Calculations with r2SCAN, run in VASP 6.6.1, were used to find the biaxial strain in the (100) plane that brings the mean nearest-neighbour distance of AgInTe2 (I-42d) to 2.7977 Å, allowing a deviation of 0.0004 Å. For this question the available runs cover -0.5, 0, +0.5 and +1 % only.

The first run, at 0 %, gives 2.8006 Å. So far the result is too high. It is known that stretching a crystal usually moves its atoms apart, so -0.5 % is the natural next step, and it gives 2.7976 Å. The value is close enough to the target of 2.7977 Å, which ends the search after two runs.